Targeting a given maximum atomic spin moment within crystals of two elements

Which of 14 crystals of two elements has a maximum atomic spin moment of 2.8 μB within 0.1 μB? To answer this, the maximum atomic spin moment was calculated candidate by candidate using PBEsol in CP2K 2026.2. For each candidate, the density of states near the Fermi level is available from earlier calculations and is given in the following table.

| candidate | DOS within 0.2 eV of the Fermi level (states/eV per atom) |
|---|---|
| MnHg (CsCl type) | 0.748 |
| Fe3Ni (Cmmm) | 0.954 |
| NiPt (P4/mmm) | 1.408 |
| Fe2B (I4/mcm) | 0.714 |
| Mn2P (P-62m) | 0.818 |
| YNi3 (Cu3Au type) | 1.098 |
| CoCu (Cmmm) | 0.951 |
| MnBi (NiAs type) | 0.467 |
| MnSi (P2_13) | 0.607 |
| MnAu (CsCl type) | 0.556 |
| CoPd (R-3m) | 1.085 |
| VGe3 (Pm-3n) | 0.555 |
| Fe2Pd (I4/mmm) | 0.816 |
| YCo5 (P6/mmm) | 1.455 |

The choice of candidates relied on earlier results for crystals of two elements, in which the maximum atomic spin moment is mostly smaller where the density of states near the Fermi level is higher.

For Fe3Ni, the first candidate, the calculated maximum atomic spin moment is 2.5 μB.

To raise the result, a candidate with a lower density of states near the Fermi level was selected: Mn2P, with 0.818 states/eV per atom. It gives 2.8 μB.

This crystal is the one sought, and the search ends after two runs.